Sifting through crystals of two elements in pursuit of a given elastic constant C12

Here the search runs over 9 crystals of two elements: the aim is an elastic constant C12 of 16.27 GPa, within 2.00 GPa, and each candidate is calculated on its own with PBE+D4 in VASP 6.6.1. The volume per atom of every candidate is known from earlier calculations and is listed here.

```
candidate           volume per atom (Å³)
GaAs (wurtzite)                    22.71
MgBr2 (CdI2 type)                  26.67
CsI (rock salt)                    57.67
GaP (zinc blende)                  20.04
ZnO (wurtzite)                     12.11
GaAs (zinc blende)                 22.72
CsBr (rock salt)                   48.63
MgI2 (CdI2 type)                   33.67
MgCl2 (CdI2 type)                  22.35
```

The choice is guided by what earlier results show for crystals of two elements: those with a larger volume per atom mostly have a lower elastic constant C12. The search opens with GaAs (zinc blende), and the result is 50.35 GPa. The last result is too high. Going to a larger volume per atom means MgBr2, with 26.67 Å³, and its result is 16.55 GPa. With that result, the search has found its crystal, after two runs.